This search covers 11 films that contain selenium. It seeks a minimum direct gap of 2.09 eV (tolerance 0.04 eV) and calculates it with PBE in the unnamed plane-wave code for one candidate at a time. For each candidate, the mean nearest-neighbour distance from earlier calculations is as follows.

```
candidate,crystal structure,film,mean nearest-neighbour distance (Å)
AlAgSe2(110),I-42d,10.7 Å,2.4417
ZnCd2Se2S(100),I-4m2,6.3 Å,2.4972
ZnSe(11-20),–,"8 Å, Se at the surface",2.4213
Rb2Se(110),antifluorite,17.2 Å,3.4522
Mg2Cd2TeSe3(11-20),P3m1,8.8 Å,2.6056
Zn3Cd3TeSe3S2(10-10),P31m,18.9 Å,2.4627
LuYSe2F2(11-20),R-3m,6.1 Å,2.4560
K6Au6Ge3Te4Se8(010),–,"10 Å, Te at the surface",2.6571
GeSn2Te2Se(11-20),P3m1,6.5 Å,2.7387
HfPtSe2S2(110),Imm2,15.8 Å,2.4677
Zn4Te2SeS(010),Cm,8.3 Å,2.4258
```

Guide for films that contain selenium, from earlier results: a larger mean nearest-neighbour distance mostly comes with a smaller minimum direct gap. Zn3Cd3TeSe3S2(10-10) is run first and yields 1.29 eV. Too low, so next is ZnSe(11-20), with its smaller mean nearest-neighbour distance (2.4213 Å). It comes out at 2.08 eV. This is the crystal that was sought, and the search ends.